Share of Se replaced by S needed for a chosen in-plane Young's modulus in MoSe2 (single layer)

Which share of Se replaced by S brings the in-plane Young's modulus of MoSe2 (single layer) to 77.9 N/m? We accept results within 0.2 N/m. Each run is done with tblite at the GFN1-xTB level. The list of possible settings is fixed: 0, 16.7, 66.7, 83.3 and 100 %. Runs at other settings are not possible.

At 83.3 %, the first calculation gives 78.2 N/m. We are above the target. With one point the direction is unclear, so the next run is at 66.7 %. It yields 77.8 N/m. That is within the tolerance of the target. The search ends here. If exactly 77.9 N/m is needed, interpolation points to about 70.9 %.